At which share of Ta replaced by Nb does the band gap of Ta2O5 (Cmmm) reach 3.979 eV, within 0.040 eV? Calculations with PBE0+D3(BJ)-ATM in the unnamed code answer this. The crystal structures had been relaxed with PBEsol before these calculations. Runs could be performed at 0, 25, 50, 75 and 100 % and at no other settings.

A first calculation at 0 % gives 4.404 eV. With the first run placed at the extreme end of the range and its result too high, the search could only move in one direction. 25 % was therefore tried next, giving 4.103 eV. Going further in the same direction, a run at 50 % gives 3.996 eV. The result falls within the tolerance, which concluded the search.